At which biaxial strain in the (001) plane does the in-plane stress of ZrHf2TiO8 (Pmm2) come to -0.815 GPa, within 0.200 GPa? Calculations with MACE-MPA-0 in MACE 0.3.16 answer the question. The data set contains runs at -2, -1, +1 and +2 % only.

Starting at -2 %, the calculation gives -1.901 GPa.

The value so far is too low. Since more stretching needs more tensile stress, the search moves to -1 %, which gives -0.949 GPa. This value falls within the tolerance of the target, so the search ends here after two runs.